Tuning the density of PbTiO3 (I4/m) through the biaxial strain in the (001) plane

To find the biaxial strain in the (001) plane at which PbTiO3 (I4/m) attains a density of 6.75 g/cm³, within 0.03 g/cm³, we performed a series of PBE calculations with VASP. Since runs are possible only at -3, -1.5, 0, +1.5 and +3 %, the answer is restricted to these values.

We began at +3 %, where the calculation yields 6.31 g/cm³. It is known that stretching a crystal usually lowers its density. As the current result was too low, this pointed to 0 % as the next setting, and the run there gave 6.59 g/cm³. The straight line defined by the last two results crosses the target at approximately −1.7 %, so the next run was made at −1.5 %, the nearest available setting. It yields 6.74 g/cm³. This is close enough to the target of 6.75 g/cm³ to fall within the tolerance, which ended the search.

The runs described above are summarized in the following table in the sequence in which they were made.

\begin{tabular}{lr}
\hline
strain (\%) & density (g/cm³) \\
\hline
3 & 6.31 \\
0 & 6.59 \\
-1.5 & 6.74 \\
\hline
\end{tabular}